The question is which of these 12 tin-doped crystals that contain germanium has a change in volume per atom of 3.05 %, within 0.10 %. The change in volume per atom is calculated with r2SCAN+rVV10 in the unnamed code, one candidate at a time.

Earlier calculations give the distance to the site's neighbours for every candidate, listed below.

| candidate | crystal structure | defect | mean distance to neighbours (Å) |
|---|---|---|---|
| GeS | Pnma | Sn-doped, cell of 32 atoms | 2.63 |
| ScGaSiGeO7 | P1 | Sn-doped, cell of 44 atoms | 1.98 |
| FeCo2Ge | Heusler | Sn-doped, cell of 32 atoms | 2.54 |
| Ge3Sb2Se6 | R3m | Sn-doped, cell of 33 atoms | 2.92 |
| Fe3Ge | Fm-3m | Sn-doped, cell of 32 atoms | 2.58 |
| GeBiSb3Se7 | P3m1 | Sn-doped, cell of 48 atoms | 2.90 |
| ScGeSbTe4 | R3m | Sn-doped, cell of 28 atoms | 3.12 |
| MnGe2Te4 | R-3m | Sn-doped, cell of 28 atoms | 2.93 |
| GeBi2Te4 | R3m | Sn-doped, −1.5% biaxial strain in the (0001) plane, cell of 28 atoms | 3.15 |
| Sc2Ge2Te5 | P-3m1 | Sn-doped, cell of 36 atoms | 3.09 |
| FeGe2 | I4/mcm | Sn-doped, cell of 24 atoms | 2.95 |
| GeO2 | P4_12_12 | Sn-doped, cell of 24 atoms | 1.94 |

In earlier results for tin-doped crystals that contain germanium, the distance to the site's neighbours and the change in volume per atom mostly move in opposite directions. A larger distance to the site's neighbours therefore points to a smaller change in volume per atom, and that guides the choice. The first candidate is Sn-doped Fe3Ge, with a change in volume per atom of 2.13 %. Too low. The next candidate is Sn-doped FeCo2Ge, whose distance to the site's neighbours is smaller at 2.54 Å, and it gives 1.79 %. Against the rule of thumb, Sn-doped FeCo2Ge took the value further from the target. Clearly the distance to the site's neighbours does not decide everything, and the search continues. To bring the value up, the next candidate has a smaller distance to the site's neighbours: Sn-doped ScGaSiGeO7 (1.98 Å). The result is 2.30 %. The result is below the target, so I moved to a crystal with a smaller distance to the site's neighbours, namely Sn-doped GeO2 at 1.94 Å. It gives 2.99 %. The value is acceptably close to 3.05 %, which makes this crystal the answer.